At which strain along [1-100] under uniaxial stress does the uniaxial stress of Al2O3 (R-3c) come to 2.77 GPa, within 0.60 GPa? This is determined with SevenNet-l3i5 in SevenNet. No settings other than -1.6, -0.8, +0.8 and +1.6 % were considered in the runs.

Starting at -0.8 %, a value of -3.03 GPa is obtained. So far the value is too low. +1.6 % is tried next, since more stretching needs more tensile stress. It gives 5.63 GPa. A straight line through the last two runs reaches the target at about +0.81 %. The nearest available setting, +0.8 %, gives 2.89 GPa. This is within the tolerance, and the search is ended.